A maximum zone-centre phonon frequency without LO shift of 819 cm⁻¹, within 70 cm⁻¹, is wanted from one of 13 crystals that contain nitrogen. Calculations with r2SCAN+D4 in the unnamed plane-wave code test the candidates one after another. Earlier calculations give the mean nearest-neighbour distance of each candidate:

```
candidate        mean nearest-neighbour distance (Å)
GaInN2 (P-4m2)                                 2.010
GaN (P6_3/mmc)                                 1.902
Ga4CN2O (I-42m)                                1.946
HgH4C3I2N (P-1)                                1.559
CuBC4N4 (P-43m)                                1.271
GaAlN2 (P3m1)                                  1.901
GaN (wurtzite)                                 1.939
Zn2GaPN4 (I-4)                                 1.781
Li3N (P6/mmm)                                  2.001
SiC2N4 (Pn-3m)                                 1.267
Li4HN (I4_1/a)                                 1.932
Al3BN4 (P-43m)                                 1.736
AlN (P6_3/mmc)                                 1.897
```

In crystals that contain nitrogen, a larger mean nearest-neighbour distance tends to come with a lower maximum zone-centre phonon frequency without LO shift. Earlier results show this, and it steers the next pick.

HgH4C3I2N is tried first. Its maximum zone-centre phonon frequency without LO shift is 3157 cm⁻¹. This lies above the target. We move to a larger mean nearest-neighbour distance and pick GaInN2 (2.010 Å). It gives 637 cm⁻¹. Assuming a straight line through the last two results, the target lies at a mean nearest-neighbour distance of about 1.977 Å. We pick Li3N, whose mean nearest-neighbour distance of 2.001 Å is closest, and get 691 cm⁻¹. The value is too low. Next comes Ga4CN2O, whose mean nearest-neighbour distance is smaller, at 1.946 Å. It gives 789 cm⁻¹. This crystal fits. No further candidate is needed.